# Adjusting the minimum direct gap of Ba2CaTeO6 (Fm-3m) by pressure

The question addressed here is which pressure gives Ba2CaTeO6 (Fm-3m) a minimum direct gap of 3.07 eV, with a tolerance of 0.04 eV. The answer is obtained from PBE calculations in the unnamed plane-wave code. Calculations are available only at the following settings: 0, 3, 6 and 12 GPa.

The search begins at 3 GPa, where the result is 3.31 eV. The value exceeds the target, but one run alone does not indicate the direction of change. A second calculation at 12 GPa gives 3.89 eV. On a linear estimate from the last two runs, the target lies near -0.7 GPa. The closest setting available is 0 GPa, and the result there is 3.09 eV. The deviation from 3.07 eV is within the tolerance. The search is therefore complete after three runs.